# Matching a wanted mean nearest-neighbour distance within a set of crystals that contain selenium

Among 13 crystals that contain selenium, a crystal with a mean nearest-neighbour distance of 2.17 Å, within 0.02 Å, is sought. The candidates are calculated individually with r2SCAN+rVV10 in the unnamed code.

For all candidates, the mean atomic mass is available in advance, as follows.

```
candidate           mean atomic mass (u)
Pt2SeSO2 (Pm)                      88.86
NbPtSe4 (P2/m)                    100.64
MgZn5Te3Se3 (P3m1)                 80.91
Zr3HfSe12 (Cm)                     87.49
ZrTiSnSe6 (Cm)                     81.29
TiNbSe2S2 (P-3m1)                  60.47
Cd2SeS (P4/nmm)                    83.96
Ge2Sn2Se3S (Pm)                    81.46
Be4CdSe2S3 (R3m)                   40.26
GaInSeS2 (Cmc2_1)                  65.53
Ge2SeS (P1)                        64.07
Pb7SeS6 (C2/m)                    122.98
MoTeSe (P-6m2)                    100.84
```

The selection is guided by a trend seen in earlier results for crystals that contain selenium: those with a higher mean atomic mass tend to have a larger mean nearest-neighbour distance. The first candidate is MoTeSe, with a mean nearest-neighbour distance of 2.63 Å. Since the value exceeds the target, the next candidate has a lower mean atomic mass. This is TiNbSe2S2 (60.47 u), which yields 2.51 Å. The last value being too high, Be4CdSe2S3 follows, with a lower mean atomic mass of 40.26 u. It returns 2.16 Å. This is the crystal that was sought, and the search ends here.